## Screening crystals of three elements for a target minimum direct gap

Among 14 crystals of three elements, the task is to find a crystal whose minimum direct gap is 3.268 eV to within 0.100 eV. The minimum direct gap is calculated with PBE0@PBE, in GPAW, candidate by candidate. Structures come from an earlier relaxation with r2SCAN+rVV10. The candidates are listed below with their mean atomic mass, which is already known.

| candidate | mean atomic mass (u) |
|---|---|
| Hg2MoO4 (C2/c) | 80.2 |
| MgSnSe2 (P4/nmm) | 75.2 |
| GaBN2 (Pmm2) | 27.1 |
| W3MoTe8 (P-6m2) | 139.0 |
| GaBN2 (Pmma) | 27.1 |
| W3MoO8 (P-6m2) | 64.6 |
| InBN2 (Aem2) | 38.4 |
| MgSnO2 (P4/nmm) | 43.8 |
| AlB2N3 (Fmm2) | 15.1 |
| MgSnS2 (P4/nmm) | 51.8 |
| GaBN2 (P-62m) | 27.1 |
| Ge7SnSe8 (Cm) | 78.7 |
| W3MoSe8 (P-6m2) | 106.6 |
| SrSnBr4 (P4/nmm) | 87.7 |

The choice is guided by earlier results for crystals of three elements: where the mean atomic mass is higher, the minimum direct gap is mostly smaller. The first candidate is MgSnSe2, with a minimum direct gap of 1.840 eV. The result falls short, so a lower mean atomic mass is tried: GaBN2 (Pmm2), at 27.1 u, gives 4.449 eV. A straight line through the last two results puts the target at a mean atomic mass of about 48.9 u. Of those left, MgSnS2 comes nearest (51.8 u) and gives 2.312 eV. The straight line through the two latest results meets the target at a mean atomic mass near 40.8 u. The next candidate, InBN2 (38.4 u), returns 3.809 eV. Drawing a straight line through the last two points gives a mean atomic mass of roughly 43.2 u. Nearest among the rest is MgSnO2 (43.8 u), yielding 3.539 eV. Search closed without a match. On the results so far and the rule guiding the search, the wanted crystal should have a mean atomic mass between 43.8 u and 51.8 u, but none of the untried candidates falls within that range. The nearest result was that of MgSnO2, at 3.539 eV.